Finding a crystal with the wanted longitudinal speed of sound among crystals of space group Cm

The goal is a longitudinal speed of sound of 4.80 km/s, within 0.10 km/s, among 11 crystals of space group Cm. We calculate candidates one by one with SevenNet-0 in SevenNet. We start from the mean atomic mass, already known for all candidates:

| candidate | mean atomic mass (u) |
|---|---|
| NaMn2HO5 | 23.8 |
| Y3Al3In2N8 | 43.1 |
| YSc4Al2N7 | 30.1 |
| Mg3Zn2CdO6 | 34.3 |
| HfSiC2 | 57.6 |
| Cu4SiGeTe6 | 93.4 |
| LaScTa2O8 | 56.1 |
| VMoH | 49.3 |
| Sc3InO6 | 34.6 |
| Si4Ge5Sn | 59.4 |
| Sc2AlGaSiO8 | 26.4 |

The choice of candidates follows earlier results for crystals of space group Cm, in which those with a higher mean atomic mass mostly show a lower longitudinal speed of sound.

1. The first candidate is YSc4Al2N7, and its longitudinal speed of sound comes out as 8.69 km/s.
2. Too high, so we pick Cu4SiGeTe6, with a higher mean atomic mass of 93.4 u, and get 3.27 km/s.
3. Too low, so we pick Si4Ge5Sn, with a lower mean atomic mass of 59.4 u, and get 4.76 km/s.

So this crystal is the one we look for, found after three runs.